## Tuning the electron affinity of GaInSe2 (single layer) by biaxial strain in its plane

Target: an electron affinity of 4.29 eV for GaInSe2 (single layer), within 0.02 eV. I vary the biaxial strain in its plane and calculate with PBEsol, using VASP 6.6.1. The available settings are 0, +1, +2 and +3 %, and nothing in between.

Starting point 0 %. Result: 4.14 eV. I started at one end of the available settings and the value was too low. Every remaining setting lies on one side. With +2 % the value is 4.44 eV. A straight line through the last two runs reaches the target at about +1.0 %. The nearest setting available is +1 %, which gives 4.29 eV. This is close enough to 4.29 eV. The search ends after three runs.